**Which thickness of a film with (100) faces gives Si2GeC (P-4m2) the wanted surface energy**

I want to know at which thickness of a film with (100) faces the surface energy of Si2GeC (P-4m2) reaches 0.548 J/m², within 0.040 J/m². I answer this with PBEsol calculations in VASP 6.6.1. The available runs cover 5.2, 8.7, 12.2 and 15.6 Å and nothing in between.

Starting at 5.2 Å, I obtain 1.242 J/m². My first run used a setting at one end of the available range, and the value came out too high. That left only the settings on one side. I ran 12.2 Å next, and it gave 0.654 J/m². That moved toward the target without reaching it. Next is 15.6 Å, further on, which gives 0.533 J/m². This result meets the target within the tolerance, and three runs were enough.

I list the runs below in the same order as I carried them out.

| thickness (Å) | surface energy (J/m²) |
|---|---|
| 5.2 | 1.242 |
| 12.2 | 0.654 |
| 15.6 | 0.533 |